**Searching crystals of space group P4/mmm that contain tin for a given elastic constant C11**

We search 8 crystals of space group P4/mmm that contain tin for an elastic constant C11 of 128.8 GPa, within 7.0 GPa, calculating one candidate after another with PBEsol in VASP 6.6.1. The table shows the mean nearest-neighbour distance of every candidate, taken from earlier calculations.

| candidate | mean nearest-neighbour distance (Å) |
|---|---|
| Cd3SnTe4 | 2.991 |
| CoAuSn4 | 2.719 |
| HfSnPb2O6 | 2.207 |
| CdSnS2 | 2.778 |
| Cd3SnSe4 | 2.806 |
| NiPd2Sn | 2.748 |
| Cd3SnS4 | 2.688 |
| Sn4Te3Se | 3.061 |

For crystals of space group P4/mmm that contain tin, earlier results point to a pattern: when the mean nearest-neighbour distance is larger, the elastic constant C11 is mostly lower. We choose candidates with that in mind.

The first candidate is CdSnS2, and its elastic constant C11 comes out as 108.4 GPa. Too low. We move to a smaller mean nearest-neighbour distance and take CoAuSn4, with 2.719 Å, which gives 124.8 GPa. That matches the target 128.8 GPa within the tolerance, so this is the crystal we wanted.